The question is at which pressure the density of MnHO2 (P2_1/c) comes to 4.617 g/cm³, within 0.020 g/cm³. It is settled by r2SCAN calculations run in VASP 6.6.1. Runs are possible only at 0, 4, 8 and 16 GPa.

Run one is at 0 GPa and gives 4.346 g/cm³. Pressure raises the density. With the current value too low, that points to 4 GPa, which gives 4.489 g/cm³. Drawing a straight line through the last two results puts the target near 7.6 GPa. Next run at 8 GPa, the nearest available, gives 4.614 g/cm³. Target reached within the tolerance after three runs, so no further runs are needed.

Table of these runs, chronological:

```
pressure (GPa)  density (g/cm³)
0                         4.346
4                         4.489
8                         4.614
```